The task is to find, among 16 crystals of space group Pmm2, one with a shear modulus of 16 GPa, give or take 2 GPa. Candidates are calculated one by one with PET-MAD-S 1.6+D3(BJ) in UPET 0.3.1.

The table that follows sets out the volume per atom for each candidate, taken from earlier calculations.

```
candidate       volume per atom (Å³)
Mg3CdTe2SeS                   28.828
Al2Se2BrCl                    22.522
MgCd3Te2SeS                   29.800
Zn2Cd2TeS3                    24.039
Ti2PdPtSiGe                   16.781
YSc3In2N6                     12.196
AlGaIn2Sb4                    31.486
Zn3HgSe2S2                    22.295
AlIn3SbAsP2                   26.526
Cd2Hg2SeS3                    26.178
AlGaIn2P4                     22.591
Al6Sb2As3P                    24.188
AlInAsP                       23.874
Ga3In3Sb2As2P2                26.187
Mg2Zn2TeS3                    22.915
AlGaIn2As4                    25.138
```

The choice is guided by what earlier results show for crystals of space group Pmm2: those with a larger volume per atom mostly have a lower shear modulus.

The search opens with Ga3In3Sb2As2P2, and the result is 30 GPa.

Too high, so we turn to a larger volume per atom, choosing Mg3CdTe2SeS (28.828 Å³), which gives 15 GPa.

This crystal is the one the search set out to find.